Using PBEsol in Quantum ESPRESSO, calculate the formation energy of 17 crystals that contain niobium one by one until one comes to -1.0146 eV/atom within 0.1000 eV/atom. Table of mean nearest-neighbour distances for the candidates, taken from earlier calculations:

```
candidate      structure  mean nearest-neighbour distance (Å)
NbVCN               Pmm2                               1.9842
Ti2NbN3           I4/mmm                               2.0921
NbTlPt      half-Heusler                               2.7046
Ta2Nb4AsP5          Imm2                               2.5209
ZrNbTe2Se2          P2/m                               2.6836
Li2TaNbO6           Pmm2                               1.9285
Zr2Ti2NbN5          Immm                               2.1682
Nb3Mo              Fm-3m                               2.7941
NbCu3Te3Se           R3m                               2.4838
NbFePb2O6         P4/mmm                               2.1080
NbMo2CN2           P-6m2                               2.1767
Zr2NbCN2              Pm                               2.1773
ScNbCd2O6         P4/mmm                               2.0913
Hf2TiNbSi4          Pmmm                               2.6189
Nb3W               Fm-3m                               2.7991
TiNbV2N4            P3m1                               1.9831
BaNb2PbO6         P4/mmm                               2.1944
```

Guide for the search: among crystals that contain niobium, the mean nearest-neighbour distance and the formation energy have mostly risen together in earlier results, a larger mean nearest-neighbour distance going with a higher formation energy.

1. First candidate: NbFePb2O6, formation energy -1.7681 eV/atom.
2. Going to a larger mean nearest-neighbour distance because the value is too low: Ta2Nb4AsP5, mean nearest-neighbour distance 2.5209 Å, result -1.0133 eV/atom.

This crystal meets the target of -1.0146 eV/atom. Search ended after two runs.